The aim is to find which of 12 crystals that contain sulfur has a longitudinal speed of sound of 3.49 km/s to within 0.08 km/s. Candidates are taken one at a time and calculated with HSE06 in the unnamed code.

Earlier calculations provide the mean nearest-neighbour distance of every candidate, as summarized in the following table.

```
candidate     structure  mean nearest-neighbour distance (Å)
Mg2Cd3S5          I-4m2                               2.4924
GaCdCuS3             Cm                               2.3236
MgCdS2            P-4m2                               2.4784
Mg2Cd2Te3S           Cm                               2.6566
BeCu3S4           P-43m                               2.1382
Ga2CuPS2          I-4m2                               2.3264
CdPb5S6            C2/m                               2.8282
Ga2SiS            I-42d                               2.4004
Ga4Cu2P2Se3S         C2                               2.3581
ZnGa2CdCu2S6         P1                               2.3046
ZnS            wurtzite                               2.3489
Cd5PbS6            C2/m                               2.6836
```

In crystals that contain sulfur, as earlier results show, the longitudinal speed of sound mostly decreases as the mean nearest-neighbour distance becomes larger. This served as our guide in the search.

1. First we calculate GaCdCuS3 and obtain 4.82 km/s.
2. To bring the value down, we take Cd5PbS6, which has a larger mean nearest-neighbour distance (2.6836 Å). This gives 4.34 km/s.
3. Too high, so we move to a larger mean nearest-neighbour distance. The candidate CdPb5S6 has 2.8282 Å and gives 3.53 km/s.

This crystal therefore meets the requirement, which completes the search after three runs.